# Adjusting share of P replaced by As to set the maximum zone-centre vibration frequency of CaHgP (P-62m)

For CaHgP (P-62m), the share of P replaced by As giving a maximum zone-centre vibration frequency of 192.0 cm⁻¹, within 1.0 cm⁻¹, was sought. The runs used PET-MAD-S 1.6 in UPET 0.3.1. Runs were available for 0, 33.3, 66.7 and 100 %, and only for these.

At 100 %, the starting point, the result was 179.9 cm⁻¹. Next came 33.3 %, which gave 192.2 cm⁻¹. It was chosen because the first run, made at an extreme setting, had given a value that was too low, leaving settings on one side only.

This was within the tolerance, and the search ended after two runs. An interpolation between the runs placed exactly 192.0 cm⁻¹ near 34.4 %.